At what biaxial strain in the (001) plane does the minimum direct gap of InP (zinc blende) reach 0.308 eV, to within 0.010 eV? This question is addressed here by calculations with PBEsol in VASP. The set of settings at which calculations were possible is limited to -1.2, 0, +1.2 and +2.4 %.

The starting point is 0 %, for which the calculation returns 0.566 eV.
This value is too high. Since a single run does not indicate in which direction to proceed, a second calculation is made at +1.2 %, which yields 0.429 eV.
A straight line through the last two results reaches the target at about +2.3 %. The nearest available setting is +2.4 %, which gives 0.301 eV.
This value meets the target of 0.308 eV within the tolerance, so no further runs are required.